We have 9 crystals of two elements. We want one with a mean nearest-neighbour distance of 2.7469 Å, give or take 0.0300 Å. Each candidate is calculated in turn with PW91 in VASP 6.6.1.

The table gives the known mean atomic mass of each candidate:

```
candidate     structure  mean atomic mass (u)
AgSn2          fluorite                   115
InN             WC type                    64
Cu2Pt      antifluorite                   107
TaRu          CsCl type                   141
TiN           rock salt                    31
CoSi2          fluorite                    38
SnSb          rock salt                   120
Nb2C          CdI2 type                    66
TaRh3        Cu3Au type                   122
```

Earlier results for crystals of two elements show a trend. Those with a higher mean atomic mass mostly have a larger mean nearest-neighbour distance. We use this to guide the choice.

We start with TiN. The result is 2.1249 Å. Below the target, so we move to a higher mean atomic mass. Cu2Pt (107 u) yields 2.5181 Å. The last result is too low. So the next candidate has a higher mean atomic mass: TaRh3, at 122 u. It gives 2.7550 Å. This crystal is the one sought. The search took three runs.